The question is simple to state: what share of Mg replaced by Sc gives MgB2 (P6/mmm) an elastic constant C33 of 278.5 GPa, to within 5.0 GPa? Calculations with PBEsol in VASP provide the answer. For this question, I am limited to 0, 25, 75 and 100 %.

The first run, at 75 %, gives 366.1 GPa. The value so far is too high, but I do not yet know which way to go. A second run at 25 % gives 314.9 GPa.

The last step went the right way but not far enough, so I go further, to 0 %. It gives 278.9 GPa. That meets the tolerance, and the search is complete.